**Finding the biaxial strain in the (100) plane that gives RbK5S6 (Amm2) a chosen band gap**

The aim is to find the biaxial strain in the (100) plane at which RbK5S6 (Amm2) has a band gap of 1.397 eV, within 0.005 eV. The runs were made with PBE in the unnamed plane-wave code. For this question the available settings are -4.5, -3, -1.5 and 0 %. No other values can be computed.

The search starts at 0 %, with a result of 1.460 eV. The first run used a setting at one end of the available range, and its result was too high. Only settings on one side of it remain, so the next run uses -1.5 %, which gives 1.435 eV. The value moved toward the target without reaching it. Going further, to -3 %, gives 1.400 eV. The result lies within the tolerance, and the search stops here.